To find which of 13 crystals that contain germanium reached a formation energy of −0.29 eV/atom, within 0.06 eV/atom, candidates were calculated singly with PBEsol in ABINIT 10.8.3. Earlier calculations had already given the mean nearest-neighbour distance of each candidate, as listed below.

```
candidate       structure  mean nearest-neighbour distance (Å)
Si5Ge3              P-4m2                                2.382
HfPtGe       half-Heusler                                2.644
MgGeN2               R-3m                                2.080
NaLiGeTeO6             R3                                1.958
Ni5GeAs            P4/mmm                                2.368
SrCaHfGeO6          F-43m                                2.073
GeO2                Fd-3m                                1.719
ZnGeO3                R3c                                1.896
Cr2GeC           P6_3/mmc                                2.113
Si3GeSn2N8            R3m                                1.921
GeO2               P3_121                                1.751
Cs2Ge2I3Cl3         P-4m2                                2.961
K2GePbO4               C2                                2.076
```

The choice of candidates drew on a pattern seen earlier in crystals that contain germanium: where the mean nearest-neighbour distance was larger, the formation energy was mostly higher as well.

1. The first candidate was GeO2 (P3_121), with a formation energy of −1.65 eV/atom.
2. Since the value was below the target, Ni5GeAs was tried next, with a larger mean nearest-neighbour distance of 2.368 Å. The result was −0.29 eV/atom.

The match was close enough to −0.29 eV/atom, and the search among the crystals ended with this one.